The maximum zone-centre phonon frequency without LO shift of ZrHfC2 (P4/mmm) is to be brought to 555.38 cm⁻¹, within 4.00 cm⁻¹, by adjusting the strain along [001] under uniaxial stress. Each setting is calculated with PET-MAD-S 1.6 using UPET. Calculations are available only at the following settings: -3.6, -2.4, -1.2 and 0 %.

At 0 %, the first run yields 529.94 cm⁻¹.

The first run was made at a setting at one end of the range, and its value was too low, so only settings on one side remain. The next run therefore uses −1.2 %, which gives 554.47 cm⁻¹.

With 554.47 cm⁻¹ at −1.2 %, the target is reached.